I wanted to know at which pressure the volume per atom of Sn2AsI (R-3m) would come to 27.93 Å³, within 0.10 Å³. This was worked out with LDA calculations in VASP 6.6.1. Calculations could be done only for the settings 0, 1.5, 3 and 6 GPa, and no values between or beyond these were available.

I started at 0 GPa, which gave 28.87 Å³. At this point the value was too high. From physics, pressure lowers the volume per atom. Following this, 3 GPa was run next and gave 27.26 Å³. A straight line through the last two runs reached the target at about 1.8 GPa. The nearest available setting was 1.5 GPa, which gave 28.00 Å³. The result was within the tolerance, and the search ended here after three runs.